### Identifying a candidate with the required density among crystals of space group P6_3/mmc

Using VASP 6.6.1 with PBE, the density is calculated for candidates from 8 crystals of space group P6_3/mmc, one at a time, until one reaches 5.735 g/cm³ within 0.200 g/cm³. The table below lists the known mean atomic mass of each candidate.

| candidate | mean atomic mass (u) |
|---|---|
| SrMgP | 47.6 |
| Ti3Se | 55.6 |
| IrSn3 | 137.1 |
| KMgF3 | 24.1 |
| SmH3 | 38.3 |
| InSb3 | 120.0 |
| ZrC | 51.6 |
| BiAsS | 105.3 |

In earlier work on crystals of space group P6_3/mmc, those with a higher mean atomic mass were mostly found to have a higher density. Candidates are picked with this in mind.

A first calculation, for KMgF3, returns 2.526 g/cm³. The value falls short of the target, so the next candidate should have a higher mean atomic mass. BiAsS, at 105.3 u, gives 7.561 g/cm³. The result lies above the target. The next choice, Ti3Se, has a lower mean atomic mass of 55.6 u and gives 5.778 g/cm³. This meets the target of 5.735 g/cm³ to within tolerance, and the search among the crystals ends.